Setting the density of Al3Cu3AgPt5 (P2/m) by biaxial strain in the (100) plane

Task: find the biaxial strain in the (100) plane at which the density of Al3Cu3AgPt5 (P2/m) reaches 13.730 g/cm³, within 0.020 g/cm³. Calculations use PBEsol in VASP. We can run at -3, -2, -1 and 0 % and at no other setting.

First run, at 0 %: 13.581 g/cm³.

The last result was too low. The next step follows because stretching a crystal usually lowers its density. It is −2 %, which gives 13.867 g/cm³.

A straight line through the last two runs reaches the target at about −1.0 %. The nearest available setting is −1 %. It gives 13.726 g/cm³.

The result is close enough to 13.730 g/cm³. The search ends here, after three runs.

Table of all runs, in the order performed:

```
strain (%)	density (g/cm³)
0	13.581
-2	13.867
-1	13.726
```